Targeting a specified band gap in Mg3ZnS4 (P-6m2) through control of thickness of a film with (11-20) faces

Calculations with PBEsol, performed in VASP 6.6.1, are used to determine the thickness of a film with (11-20) faces at which the band gap of Mg3ZnS4 (P-6m2) equals 2.64 eV to within 0.03 eV. Calculations are available only at the following settings: 4.2, 6.3, 8.4 and 10.6 Å.

The first run, at 8.4 Å, gives 2.21 eV.

This is below the target, and a single run does not show in which direction to move. A second run is therefore made at 10.6 Å, giving 2.09 eV.

This step went in the wrong direction, so the search turns to 6.3 Å, on the opposite side. The result is 2.26 eV.

The direction of the last step was correct, but its size was insufficient. At 4.2 Å, further along, the result is 2.65 eV.

This agrees with the target of 2.64 eV within the tolerance, and the search ends after four runs.